The pressure required for a prescribed minimum direct gap in GaN (zinc blende)

I ask at which pressure the minimum direct gap of GaN (zinc blende) reaches 1.59 eV, within 0.01 eV, and answer this with PBE calculations in VASP. Calculations were feasible at 0, 1.5, 3 and 4.5 GPa and at no other setting.

The initial run at 0 GPa gives a value of 1.54 eV.

I began at an extreme of the setting range and obtained a value below the target. That left settings on one side only, and I continued with 3 GPa, which yielded 1.65 eV.

The last two runs, joined by a straight line, put the target at roughly 1.4 GPa. At 1.5 GPa, the nearest available setting, I find 1.60 eV.

This matches the target of 1.59 eV within the tolerance, so I stopped the search after three runs.